### Screening crystals of three elements for a desired band gap

Calculations with LDA in GPAW are made for one candidate after another, to find which of 10 crystals of three elements has a band gap of 2.294 eV within 0.090 eV. Structural relaxation had been carried out earlier with PBEsol, not with the method of these calculations.

For all candidates the mean atomic mass is known in advance, as listed here.

\begin{tabular}{lr}
\hline
candidate & mean atomic mass (u) \\
\hline
Ni3PtSi4 (P4/mmm) & 60.44 \\
Hg4SeS3 (Cm) & 122.19 \\
MgGeN2 (R-3m) & 31.24 \\
ZnAl2S4 (spinel) & 35.37 \\
PdPtSi2 (P2\_1/m) & 89.42 \\
Sn2CO6 (C222) & 38.38 \\
Y2MgSe4 (spinel) & 74.00 \\
Be8SeS7 (F-43m) & 23.47 \\
Ga3Sb2P (I-4m2) & 80.61 \\
Zn3CdS4 (P-43m) & 54.60 \\
\hline
\end{tabular}

The choice is guided by earlier results for crystals of three elements: in these, a higher mean atomic mass mostly accompanies a smaller band gap. For the first candidate, Zn3CdS4, the band gap is found to be 1.585 eV. The result falls short of the target, so the search turns to a lower mean atomic mass. With Sn2CO6, whose mean atomic mass is 38.38 u, the value is 1.626 eV. The value lies below the target. The next candidate has a lower mean atomic mass: Be8SeS7, at 23.47 u, which gives 3.652 eV. By a linear estimate from the last two results, the target corresponds to a mean atomic mass of about 33.46 u. The nearest remaining candidate is ZnAl2S4, at 35.37 u. It gives 2.292 eV. With the target at 2.294 eV, this result is close enough, and the search concludes with this crystal.